This section identifies which of 10 crystals that contain carbon reaches a longitudinal speed of sound of 4.938 km/s to within 0.090 km/s. Each candidate is calculated in turn with PET-MAD-S 1.6 in UPET.

The following table lists the volume per atom of the candidates, taken from earlier calculations.

| candidate | volume per atom (Å³) |
|---|---|
| Zr2Hf2AsC3 (R-3m) | 14.4 |
| HfSnC2 (P-4m2) | 16.0 |
| Hf3CN2 (Immm) | 11.9 |
| HfTaC2 (Pm) | 11.7 |
| TaWCN (Cm) | 10.7 |
| Ge9C (R3m) | 20.7 |
| Si5SnC6 (Pm) | 11.2 |
| Ga2InAg3C3 (P-62m) | 16.1 |
| Zr2TaC2N (I4/mmm) | 12.2 |
| NbVCO (P3m1) | 10.1 |

Among crystals that contain carbon, a larger volume per atom mostly goes with a lower longitudinal speed of sound, according to earlier results. The search uses this trend.

We start with HfTaC2, which gives 5.714 km/s. The value is too high. We therefore turn to Zr2Hf2AsC3, whose volume per atom is larger at 14.4 Å³, and obtain 6.199 km/s. The value for Zr2Hf2AsC3 lies further from the target than expected from the volume per atom. This shows that the volume per atom is not all that counts. The search proceeds. Since the result exceeds the target, the next candidate has a larger volume per atom. This is Ga2InAg3C3 (16.1 Å³), which gives 4.968 km/s. This crystal meets the target, and no further candidates are examined.